### Tuning the electron affinity of CdTiO3 (R-3) through the thickness of a film with (10-11) faces

For CdTiO3 (R-3), I determine with r2SCAN calculations in the unnamed plane-wave code the thickness of a film with (10-11) faces at which the electron affinity comes to 3.121 eV within 0.004 eV. The structures used here had been relaxed beforehand with PBEsol, a different method. I could only run calculations at 4.3, 8.7, 13 and 17.3 Å, so the answer is restricted to these settings.

My first run, at 8.7 Å, gives 3.196 eV.

This is too high, and a single run does not show which direction to take, so I run a second calculation at 17.3 Å. It gives 3.123 eV.

This is close enough to 3.121 eV to meet the tolerance, and I stopped there.